Which of the crystals that contain phosphorus comes closest to the wanted longitudinal speed of sound

Among 13 crystals that contain phosphorus, one is sought whose longitudinal speed of sound equals 4.49 km/s to within 0.20 km/s. Candidates are calculated one by one with PET-OMAD-S in UPET. The table lists the volume per atom of each candidate, taken from earlier calculations.

```
candidate     structure  volume per atom (Å³)
NbWAsP3              Cm                 15.56
AlGaIn3As3P2         Cm                 24.77
Al2BAs2P           Imm2                 18.59
Na3As2PI2          Fmm2                 32.15
MoP                Pnma                 14.17
Al2PN              R-3m                 11.83
Al2BAsP2          I-4m2                 17.89
Cs4HgP2            R-3m                 42.89
Al2AsP               Cm                 21.62
GaIn4Sb3AsP          Cm                 29.98
Y4Sb3P            Pm-3m                 27.01
Al5As2P3            R3m                 21.40
Al2InSbP2            Cm                 24.54
```

Previous results for crystals that contain phosphorus relate the two properties. Those with a larger volume per atom mostly have a lower longitudinal speed of sound, and this directs the choice.

For the first candidate, Al2BAsP2, the calculated longitudinal speed of sound is 7.17 km/s. This is too high, so a crystal with a larger volume per atom is next: GaIn4Sb3AsP, with 29.98 Å³. It gives 3.75 km/s. By a linear estimate from the last two results, the target corresponds to a volume per atom near 27.36 Å³. Y4Sb3P, with 27.01 Å³, is the closest remaining candidate and gives 4.49 km/s. This crystal fulfils the condition. The search ends after three runs.